## Finding the biaxial strain in the (0001) plane at which HfZn3Ga3 (R-3m) reaches a target volume per atom

I looked for the biaxial strain in the (0001) plane that brings the volume per atom of HfZn3Ga3 (R-3m) to 17.435 Å³, within 0.020 Å³, using r2SCAN in the unnamed plane-wave code and trying one setting after another. Runs are possible only at -1.5, -1, -0.5 and 0 %, so that is the set of settings to choose from.

The first run, at 0 %, gave 17.707 Å³.

The value so far was too high, and since stretching a crystal usually gives it more volume, the next setting had to lie on the side that corrects this. I chose -0.5 %, which gave 17.571 Å³.

On a straight line through the previous two points the target falls at about -1.00 %. Taking the nearest setting, -1 %, gave 17.435 Å³.

Since this lies within the tolerance, the search was complete after three runs.